This entry looks for a minimum direct gap of 1.06 eV, to within 0.10 eV, among 11 crystals of space group C2/m, calculating one candidate at a time with TPSS in VASP 6.6.1. Relaxation of the structures was done separately, with r2SCAN, ahead of these runs. Below, each candidate with its mean atomic mass, which is known beforehand.

```
candidate	mean atomic mass (u)
Si3Sn2	64.3
RbSb2	109.7
HfSi3O8	32.6
Sc5InN6	35.3
CdSnO3	55.8
TiO2	26.6
TiGe3O8	32.8
KSb2	94.2
Si3Ge2	45.9
YGaO3	41.3
Ge3SnO8	38.7
```

Guiding the choice: in earlier results for crystals of space group C2/m, those with a higher mean atomic mass mostly had a smaller minimum direct gap. A first calculation on Sc5InN6 returns 0.57 eV. With the value too low, TiO2 comes next for its lower mean atomic mass of 26.6 u, and it gives 3.04 eV. A linear estimate from the last two results places the target near a mean atomic mass of 33.6 u. The closest remaining candidate is TiGe3O8 (32.8 u), which gives 2.08 eV. Result of this search: none. From the three runs and the rule that steered them, the wanted crystal should have a mean atomic mass of at least 32.8 u and at most 35.3 u. Checking the untried candidates turned up none in that range. Of the results obtained, the closest was Sc5InN6's, 0.57 eV.